Setting the mean nearest-neighbour distance of Cu (fcc) by thickness of a film with (001) faces

Calculations with PBEsol in VASP determine at which thickness of a film with (001) faces the mean nearest-neighbour distance of Cu (fcc) reaches 2.501 Å, to within 0.001 Å. Only the settings 3.6, 7.1, 10.7 and 14.3 Å can be computed.

Run one, at 3.6 Å: 2.459 Å. An extreme setting was tried first and returned a value below the target. The search continues on the one side left, with 7.1 Å, which gives 2.490 Å.

The direction was right, the step too small. At 14.3 Å, further along, the value is 2.504 Å. With the target bracketed by 7.1 Å and 14.3 Å, the next setting is 10.7 Å, which yields 2.501 Å. The result lies close enough to 2.501 Å, within the tolerance, and the search is complete.